In this part I wanted to find out at which biaxial strain in the (001) plane the density of NbGa3 (I4/mmm) reaches 7.94 g/cm³, within 0.02 g/cm³. To answer this I ran calculations with PBE in CP2K. Runs were possible only at -1.5, -0.75, 0, +0.75 and +1.5 %, so I had to choose from these values.

I began with a run at 0 %, which gave 7.75 g/cm³.
Because stretching a crystal usually lowers its density, and my value was too low, I tried -0.75 % next and obtained 7.84 g/cm³.
The straight line through the two most recent points meets the target at about -1.58 %, so I chose -1.5 % as the nearest possible setting. This gave 7.94 g/cm³.
That is close enough to the target of 7.94 g/cm³, and the search ended after three runs.